Which biaxial strain in the (0001) plane gives InAgAsCl (P3m1) a volume per atom of 27.920 Å³, within 0.060 Å³? Runs with PBEsol in the unnamed plane-wave code settle it. Calculations are limited to the settings -2, -1, 0, +1 and +2 %.

The run at 0 % comes first and returns 27.329 Å³.

So far the result is too low, and stretching a crystal usually gives it more volume. The search therefore moves to +2 % and obtains 27.940 Å³.

That meets the target 27.920 Å³ within the tolerance. Search complete after two runs.

By interpolation, the setting for exactly 27.920 Å³ is about +1.93 %.